A band gap of 1.92 eV, within 0.08 eV, is the target of this search among 12 sheets that contain aluminium. For each candidate, the band gap is obtained from a separate PBEsol calculation in VASP. Below, each candidate is listed with its mean nearest-neighbour distance from earlier calculations.

| candidate | mean nearest-neighbour distance (Å) |
|---|---|
| MgAl2S4 | 2.263 |
| CrAlBr6 | 2.483 |
| Al3GaTe2Se2 | 2.530 |
| BeAl2S4 | 2.234 |
| TaAlTe4 | 2.759 |
| Al2Te3 | 2.738 |
| AlSbTeSe2 | 2.730 |
| MgAl2Se4 | 2.399 |
| AlInS2 | 2.418 |
| AlGa2Sb3S9 | 2.498 |
| CaAl2S4 | 2.292 |
| VAlTe2Se2 | 2.543 |

Among sheets that contain aluminium, earlier results show that the band gap is mostly smaller where the mean nearest-neighbour distance is larger. The candidates are chosen with this in mind. The search starts with AlSbTeSe2, which gives 0.55 eV. The last result falls short of the target. A candidate with a smaller mean nearest-neighbour distance is therefore calculated: AlInS2 (2.418 Å), which yields 1.90 eV. The search ends here, since this crystal reaches the target of 1.92 eV within the tolerance after two runs.